The aim is to find the pressure at which the volume per atom of MgSnO2 (P4mm) reaches 15.83 Å³, within 0.10 Å³. This is determined with PBE+D3(BJ) calculations in Quantum ESPRESSO 7.5. Runs are available at 0, 2, 4 and 6 GPa and at no intermediate or further settings.

Starting at 0 GPa, the calculated value is 17.09 Å³. Because pressure lowers the volume per atom, a value that is too high indicates which side to search. The next setting was 2 GPa, and the result was 15.87 Å³. Since this is close enough to 15.83 Å³, the search is complete.